### Which biaxial strain in the (10-10) plane gives LaYO3 (P-3m1) the volume per atom we want?

The task is to find the biaxial strain in the (10-10) plane at which LaYO3 (P-3m1) has a volume per atom of 15.112 Å³, within 0.008 Å³. I use r2SCAN in the unnamed plane-wave code for the calculations. You can choose among -0.5, 0, +0.5 and +1 %, since these are the settings at which runs can be done.

My first run, at 0 %, gives 14.995 Å³.

The current result is too low. I use the fact that stretching a crystal usually gives it more volume to choose the side, and run +1 %. The result is 15.109 Å³.

The result lies within the tolerance, so I am done after two runs.